## Which of the crystals that contain germanium reaches a target density

We search among 12 crystals that contain germanium for one with a density of 10.18 g/cm³ within 0.20 g/cm³, computing one candidate at a time with rSCAN in GPAW.

The candidates and their known mean atomic mass are:

```json
[
  {"candidate": "SiGe (NiAs type)", "mean atomic mass (u)": 50},
  {"candidate": "GeC (rock salt)", "mean atomic mass (u)": 42},
  {"candidate": "InGe (zinc blende)", "mean atomic mass (u)": 94},
  {"candidate": "Cu2Ge (antifluorite)", "mean atomic mass (u)": 67},
  {"candidate": "Si2GeSnO8 (Immm)", "mean atomic mass (u)": 31},
  {"candidate": "V2GeC (P6_3/mmc)", "mean atomic mass (u)": 47},
  {"candidate": "LiPd2Ge (Heusler)", "mean atomic mass (u)": 73},
  {"candidate": "Li2GeS3 (Cmc2_1)", "mean atomic mass (u)": 30},
  {"candidate": "SiGe5 (P3m1)", "mean atomic mass (u)": 65},
  {"candidate": "V2GeC (R3m)", "mean atomic mass (u)": 47},
  {"candidate": "GeS2 (I-42d)", "mean atomic mass (u)": 46},
  {"candidate": "PtGe (zinc blende)", "mean atomic mass (u)": 134}
]
```

Earlier results for crystals that contain germanium show that those with a higher mean atomic mass mostly have a higher density. This guides the choice of the next candidate.

We start with LiPd2Ge. The calculation gives 8.86 g/cm³. The result lies below the target. We move to a higher mean atomic mass and choose InGe (94 u), which yields 5.39 g/cm³. For InGe the value moves the wrong way. The mean atomic mass guides the search only in part, and we continue. Since the result is too low, we go to a higher mean atomic mass: PtGe, at 134 u, gives 10.31 g/cm³. With its value inside the tolerance around the target of 10.18 g/cm³, this crystal completes the search after three runs.